**The lattice parameter a of AlP (zinc blende) as a function of share of Al replaced by In**

We ask at which share of Al replaced by In the lattice parameter a of AlP (zinc blende) reaches 5.97 Å, within 0.02 Å, and answer with GFN1-xTB calculations in tblite. Runs are available at 0, 25, 50 and 100 % and at no other setting.

We start at 0 % and obtain 5.56 Å. Because the first run sits at an extreme setting and falls short of the target, every remaining candidate lies on one side of it. The next run uses 25 % and yields 5.66 Å. The step helps but not enough. A run further on, at 50 %, returns 5.75 Å. The change points the right way but falls short. We go on to 100 % and obtain 5.97 Å. This is within the tolerance, so the search ends.

All runs described so far appear below, listed in the order of execution.

```
share replaced (%)	a (Å)
0	5.56
25	5.66
50	5.75
100	5.97
```